Among 13 films that contain sulfur, we want the one whose surface energy lies within 0.030 J/m² of 0.316 J/m². We calculate the surface energy for one candidate at a time with r2SCAN+rVV10, using the unnamed plane-wave code. The table below lists the mean nearest-neighbour distance of each candidate, taken from earlier calculations.

```
candidate         crystal structure    film  mean nearest-neighbour distance (Å)
Mg2AlAgS4(100)                I-42m  14.2 Å                                2.307
Zn4TeSe2S(11-20)               P3m1  10.0 Å                                2.384
SnPbSeS(11-20)                  R3m  10.7 Å                                2.667
ZnS(11-20)                 wurtzite   5.8 Å                                2.267
CoS(10-10)                NiAs type  14.3 Å                                2.255
Pb3SeS2(010)                   Immm  12.0 Å                                2.763
MgNb2S4(001)                   Pnnm   6.7 Å                                2.412
GaAg2BS4(100)                   I-4   5.5 Å                                2.089
Pb7SeS6(110)                   C2/m   8.3 Å                                2.711
InAgS2(010)                  Pna2_1   8.2 Å                                2.443
Bi2SO2(100)                    Pnnm   7.6 Å                                2.273
CuSbS2(100)                    Pnma  15.0 Å                                2.331
MgCdS2(11-20)                  P3m1  12.2 Å                                2.434
```

For films that contain sulfur, previous results indicate that the surface energy mostly falls as the mean nearest-neighbour distance rises: a larger mean nearest-neighbour distance tends to mean a lower surface energy. The choice of candidate follows this trend.

1. Starting with MgNb2S4(001), we obtain 1.742 J/m².
2. To bring the value down toward the target, we try a larger mean nearest-neighbour distance. Pb3SeS2(010), at 2.763 Å, gives 0.317 J/m².

This is close enough to the target, and the search among the candidates ends here after two runs.